Suppose we want a crystal with an effective hole mass of 1.96 mₑ, give or take 0.07 mₑ, among 12 crystals of three elements. We calculate the effective hole mass of the candidates one by one with PBE+D3(BJ), using GPAW. Before these calculations, the structures had been relaxed with another method, PBEsol.

We begin with what earlier calculations tell us: the minimum direct gap of every candidate, shown in the table below.

<table>
<tr><th>candidate</th><th>minimum direct gap (eV)</th></tr>
<tr><td>GaIn3P4 (Pmm2)</td><td>0.82</td></tr>
<tr><td>MgZn3Se4 (I-42m)</td><td>1.65</td></tr>
<tr><td>Mg2HgTe3 (P3m1)</td><td>0.71</td></tr>
<tr><td>Ga3AsP2 (P3m1)</td><td>1.31</td></tr>
<tr><td>SiCO4 (C222_1)</td><td>6.67</td></tr>
<tr><td>Al3AsP2 (Imm2)</td><td>1.57</td></tr>
<tr><td>Cd2SeS (P-4m2)</td><td>0.80</td></tr>
<tr><td>In3AsP2 (Imm2)</td><td>0.30</td></tr>
<tr><td>Si3SnO8 (R3m)</td><td>3.23</td></tr>
<tr><td>Cu3AuO2 (R-3m)</td><td>0.45</td></tr>
<tr><td>MgPbS2 (Pmmn)</td><td>1.51</td></tr>
<tr><td>Al2SbAs (Pmn2_1)</td><td>0.92</td></tr>
</table>

A useful guide here comes from earlier results for crystals of three elements. In these, a larger minimum direct gap is mostly found together with a larger effective hole mass, and we chose candidates accordingly.

We begin the search with Al3AsP2 and obtain an effective hole mass of 0.36 mₑ.

That lies below the target, so we move to SiCO4, which has a larger minimum direct gap of 6.67 eV. The calculation gives 1.91 mₑ.

We can stop here, since SiCO4, at 1.91 mₑ, is close enough to 1.96 mₑ. The search took two runs.